The task is to find the biaxial strain in the (0001) plane at which the maximum zone-centre phonon frequency without LO shift of AlBN2 (R3m) reaches 1029.15 cm⁻¹, within 0.50 cm⁻¹. Calculations with PBEsol in VASP answer this. Calculations are available only at -2, -1, 0, +1 and +2 %.

At 0 %, the first run gives 1021.73 cm⁻¹. This value is too low. One run does not show which way to go. A second run is therefore made at -2 %. It gives 1028.83 cm⁻¹. The target of 1029.15 cm⁻¹ is reached within the tolerance. The search ends after two runs.